### Among crystals that contain tin, a crystal with the right minimum direct gap

Among 11 crystals that contain tin, the search looks for one whose minimum direct gap comes to 2.326 eV, give or take 0.100 eV, calculating candidates one by one with LDA in CP2K. Earlier calculations already provide the mean nearest-neighbour distance of each candidate, listed in the table below.

```
candidate   structure  mean nearest-neighbour distance (Å)
Si2Ge3Sn        I-4m2                                2.423
SnC          wurtzite                                2.143
Si2GeSn3N8         Cm                                1.902
CdSnF4           R-3m                                2.335
ZrSnPb2O6         R3m                                2.087
GeSnC14         P-4m2                                1.647
Al2SnPbO6       I-42m                                1.976
Sn4Se3S5         P3m1                                2.607
Si4Sn           I-4m2                                2.393
Ge5Sn            P2_1                                2.476
SnO2           rutile                                2.038
```

For crystals that contain tin, previous calculations show that those with a larger mean nearest-neighbour distance usually have a smaller minimum direct gap, and the search makes use of this trend.

For Sn4Se3S5, the first crystal tried, the result is 0.609 eV. The value lies below the target. A smaller mean nearest-neighbour distance is needed, and SnC, with 2.143 Å, gives 2.286 eV. This result is close enough to the target of 2.326 eV, which makes this crystal the one sought.